Screening crystals of space group P-6m2 for a chosen value of the density

Among 12 crystals of space group P-6m2, we look for one with a density of 11.9 g/cm³, within 0.3 g/cm³. Each candidate is calculated in turn, using MACE-MPA-0 in MACE. The table below gives the known mean atomic mass of each candidate.

```
candidate   mean atomic mass (u)
Ca6InAg                       58
Mn3Fe3GeSn                    65
FeNi2Pt                       92
LuGaIn2O6                     57
MgInAu2Sn                    130
ZnGa2SnO6                     42
Cu4As2Se                      69
CaMg4Hf                       53
VCo2Pt2Ge                    105
Ti4SiGe                       49
TaVBe2B2                      45
WMo7N8                        60
```

We choose with a rule drawn from earlier results for crystals of space group P-6m2: a higher mean atomic mass mostly means a higher density.

For the first candidate, Ti4SiGe, the calculation gives 5.2 g/cm³.

The value is below the target, so we turn to a crystal with a higher mean atomic mass. For VCo2Pt2Ge, at 105 u, the result is 12.7 g/cm³.

A linear estimate based on the last two results suggests a mean atomic mass of about 99 u. We therefore calculate FeNi2Pt, whose mean atomic mass of 92 u is the nearest remaining, and find 12.0 g/cm³.

The search is therefore over: this crystal meets the requirement.